## Strain along [110] under uniaxial stress required for a target minimum direct gap in C (diamond)

The aim was a minimum direct gap of 7.02 eV for C (diamond), with a tolerance of 0.04 eV, reached by varying the strain along [110] under uniaxial stress. All runs were done in VASP 6.6.1 at the HSE12s level. Runs were available for -2.4, -1.6, -0.8 and 0 %, and only for these.

The run at 0 % came first and yielded 7.30 eV. The value from the first run was too high. That run had used an extreme setting, so all remaining settings lay on one side of it, and -0.8 % came next, giving 7.14 eV.

Taking a straight line through the previous two runs, the target lay at about -1.40 %. -1.6 % was the nearest setting available and gave 6.96 eV. For the target of 7.02 eV, the search stopped at the neighbouring settings -1.6 % and -0.8 %, whose results lay on opposite sides of it and outside the tolerance. Of these, -1.6 % came closer, with 6.96 eV. A straight-line estimate between the two gave about -1.33 %.